Sought here is the strain along [0001] under uniaxial stress that gives MgSiO3 (R3c) a band gap of 4.6 eV within 0.1 eV. The values come from LDA in Quantum ESPRESSO. Structures used here were relaxed beforehand with PBE. Sampling is restricted to -3, -1.5, 0, +1.5 and +3 %, with nothing in between.

The search begins at 0 %, with a result of 5.1 eV.

That is too high, and one run does not show which way to go, so a second run follows at +1.5 %. It gives 4.8 eV.

A straight line through the last two runs reaches the target at about +2.5 %. The nearest available setting, +3 %, gives 4.6 eV.

This falls within the tolerance, so the search for 4.6 eV ends with three runs.